Which of 14 crystals of space group Im-3 has a lattice parameter a of 9.853 Å, within 0.020 Å? Lattice parameter a is calculated one candidate at a time with PBE+U in VASP. Candidates and their known mean atomic mass:

| candidate | mean atomic mass (u) |
|---|---|
| YV4Au3O12 | 54 |
| LiMn3Fe4O12 | 29 |
| SrMn3Cr4O12 | 33 |
| MgMn4Ni3O12 | 31 |
| CdNi3Sn4O12 | 48 |
| CaMn4Ni3O12 | 31 |
| KMn4Fe3O12 | 31 |
| SrMn4Ni3O12 | 34 |
| CaCo3Ir4O12 | 59 |
| EuOs4Bi12 | 201 |
| CaMn4Zn3O12 | 32 |
| KMn3Cr4O12 | 30 |
| GdMn4Cu3O12 | 38 |
| BaMn4Co3O12 | 36 |

For crystals of space group Im-3, earlier results link a higher mean atomic mass mostly to a larger lattice parameter a, which guides the next choice. CdNi3Sn4O12 first: 7.787 Å. That is too low, so the next candidate has a higher mean atomic mass: CaCo3Ir4O12, with 59 u. It gives 7.577 Å. Against the rule of thumb, CaCo3Ir4O12 lies further from the target. Mean atomic mass is not the whole story. Continuing. Since the value is too low, we pick EuOs4Bi12, whose mean atomic mass is higher at 201 u. The calculation gives 9.844 Å. That meets the target. The search ends with this crystal after three runs.